### Finding a wanted ionisation energy within films with (11-20) faces

The aim was to find which of 13 films with (11-20) faces had an ionisation energy of 5.4 eV, within 0.1 eV. The ionisation energy was calculated for one candidate at a time with revPBE in GPAW 26.7.0. Before these calculations, the structures were relaxed with PBE.

The table below records the band gap of each candidate, taken from earlier calculations.

```
candidate,crystal structure,film,band gap (eV)
ZnS(11-20),wurtzite,7.7 Å,2.740
ZnCdTe2(11-20),R3m,9.0 Å,1.654
Zn3CdS4(11-20),–,"8 Å, S at the surface",2.355
Mg2Zn8S5O5(11-20),–,"8 Å, O at the surface",1.812
CaClF(11-20),P6_3/mmc,7.8 Å,5.400
Zn3CdSe2S2(11-20),P3m1,8.0 Å,2.027
GaInP2(11-20),P3m1,4.0 Å,1.992
Y2Al2SeO5(11-20),–,"11 Å, Se at the surface",2.836
NaBiSeS(11-20),R3m,6.2 Å,0.779
AlInAsP(11-20),R3m,4.1 Å,2.000
GaAlSb2(11-20),R3m,8.8 Å,0.809
MgZn4S5(11-20),–,"8 Å, S at the surface",2.752
ZnCdHgS3(11-20),P3m1,8.2 Å,1.509
```

For films with (11-20) faces, earlier results indicated that the ionisation energy was mostly higher when the band gap was larger. Candidates were picked on that basis.

1. The first calculation, for GaAlSb2(11-20), returned 4.5 eV.
2. Below target, so the search moved to a larger band gap: Zn3CdS4(11-20) (2.355 eV) gave 6.1 eV.
3. A straight line through the last two results put the target at a band gap of about 1.679 eV. Of the remaining candidates, ZnCdTe2(11-20) came nearest (1.654 eV) and gave 5.2 eV.
4. Linear estimate of the band gap at the target: about 1.810 eV. Nearest remaining candidate: Mg2Zn8S5O5(11-20) (1.812 eV). Result: 5.4 eV.

This crystal met the target, so the search stopped here.